The target here is a volume per atom of 12.807 Å³ for KLaRu2O6 (Amm2), accepted within 0.040 Å³. Runs at different values of the biaxial strain in the (001) plane are calculated with MACE-MPA-0+D3(BJ) in MACE 0.3.16 until one meets it. No run can be made at settings other than 0, +1.5, +3 and +4.5 %.

Starting at 0 %, the calculation returns 12.389 Å³. The current result is too low. Since stretching a crystal usually gives it more volume, the next setting is chosen on the side that corrects this, which is +1.5 %. It gives 12.556 Å³. Since the result moved toward the target but fell short, the next setting is +3 %, further in the same direction. It gives 12.731 Å³. The last step helped without going far enough, so the search goes on to +4.5 %. There the result is 12.915 Å³. The search ends without a setting inside the tolerance. Between +3 % and +4.5 %, two adjacent settings, the result passes through 12.807 Å³, yet neither run is close enough. The nearer one is +3 %, giving 12.731 Å³, and a linear estimate puts the target at roughly +3.6 %.